Searching crystals of three elements for a chosen Debye temperature

The task is to find, among 12 crystals of three elements, a crystal whose Debye temperature is 261.8 K, to within 10.0 K. Each candidate is calculated in turn with PET-MAD-S 1.6 in UPET.

The table below lists the mean nearest-neighbour distance of each candidate, taken from earlier calculations.

| candidate | structure | mean nearest-neighbour distance (Å) |
|---|---|---|
| Ga4SbP3 | P-43m | 2.417 |
| YGaN2 | P3m1 | 2.021 |
| AlIrMo6 | P-4m2 | 2.533 |
| Ca2InAg | Amm2 | 3.083 |
| MoAsP | Cm | 2.476 |
| HfWC2 | P4/mmm | 2.227 |
| W3Mo2N5 | P-6m2 | 2.163 |
| GaIn2As3 | I-4m2 | 2.561 |
| BeInAs | P6_3/mmc | 2.580 |
| Cs3KCl4 | Pm-3m | 3.433 |
| Sn2SeS | R-3m | 2.946 |
| InCuO2 | P6_3/mmc | 1.918 |

The choice is guided by earlier results for crystals of three elements. In these, a larger mean nearest-neighbour distance mostly comes with a lower Debye temperature.

The first candidate is W3Mo2N5, with a Debye temperature of 456.3 K.

Too high. Sn2SeS, with a larger mean nearest-neighbour distance of 2.946 Å, comes next. It yields 246.0 K.

Below the target: a smaller mean nearest-neighbour distance is needed, and BeInAs, at 2.580 Å, gives 213.0 K.

BeInAs does not behave as the rule of thumb predicts, since its result moved away from the target. So other factors besides the mean nearest-neighbour distance play a part, and the search continues. As the value falls short of the target, a crystal with a smaller mean nearest-neighbour distance is chosen next. This is Ga4SbP3, at 2.417 Å, and the result is 360.7 K.

A straight line through the last two results puts the target at a mean nearest-neighbour distance of about 2.526 Å. Of the remaining candidates, AlIrMo6 comes nearest, with 2.533 Å, and gives 421.6 K.

With AlIrMo6, the value moved away from the target rather than towards it. The mean nearest-neighbour distance alone does not decide the outcome, so the search goes on. Since the value is above the target, the search moves to a crystal with a larger mean nearest-neighbour distance, namely GaIn2As3 (2.561 Å), which gives 260.6 K.

Since the result lies within the tolerance of the target, this is the crystal we were searching for.